### On the dependence of the density of GaCuI4 (P2/m) on pressure

At which pressure does the density of GaCuI4 (P2/m) reach 6.71 g/cm³, within 0.05 g/cm³? Calculations with r2SCAN+D3(BJ) in VASP are used to answer this. Calculations are available at 0, 1.5, 3, 4.5 and 6 GPa and at no other settings.

We begin at 0 GPa, where the calculation yields 5.72 g/cm³. It is known that pressure raises the density. Given a value that is too low, the search turns to 1.5 GPa, where the result is 6.07 g/cm³.

According to a straight line through the two most recent results, the target lies at about 4.2 GPa. Since the nearest setting available is 4.5 GPa, the next run is made there and gives 6.53 g/cm³. Fitting a straight line to the last two runs gives an estimate of about 5.7 GPa for the target. With 6 GPa as the nearest available setting, the result is 6.72 g/cm³. With this result inside the tolerance, the search stops here, having taken four runs.